Candidates among crystals that contain zirconium for a wanted mean nearest-neighbour distance

I looked for a mean nearest-neighbour distance of 2.743 Å, within 0.040 Å, among 13 crystals that contain zirconium. Each candidate was calculated in turn, using LDA in VASP 6.6.1. The table lists the mean atomic mass of each candidate. These values were known beforehand.

\begin{tabular}{lrr}
\hline
candidate & structure & mean atomic mass (u) \\
\hline
Sr2ZrTiO6 & P4mm & 41.03 \\
ZrHfO4 & P2\_1 & 55.62 \\
ZrTi2TaSi4 & Pmmm & 60.03 \\
ZrTeSe & P3m1 & 99.27 \\
ZrAl3 & Cu3Au type & 43.04 \\
Y4ZrHfSi2O14 & Cm & 41.16 \\
Zr2HfSe6 & Immm & 92.75 \\
Zr3HfSi4 & Pm & 70.56 \\
Zr2SiN4 & Pm & 38.08 \\
Ca2ZrTiS2O4 & I4mm & 34.74 \\
SrMg4Zr & P-6m2 & 46.01 \\
ZrTiS4 & P-3m1 & 44.56 \\
ZrW3Si5 & Cm & 87.02 \\
\hline
\end{tabular}

The choice follows a trend seen for crystals that contain zirconium: where the mean atomic mass is higher, the mean nearest-neighbour distance is mostly larger too.

1. I started with Sr2ZrTiO6, which gave 2.084 Å.
2. The value was too low, so the next candidate needed a higher mean atomic mass. ZrW3Si5 has 87.02 u. Its result was 2.551 Å.
3. That falls short. A crystal with a higher mean atomic mass should help, so I ran ZrTeSe, whose mean atomic mass is 99.27 u. It gave 2.726 Å.

That matches 2.743 Å within the tolerance. This is the one. It took three runs.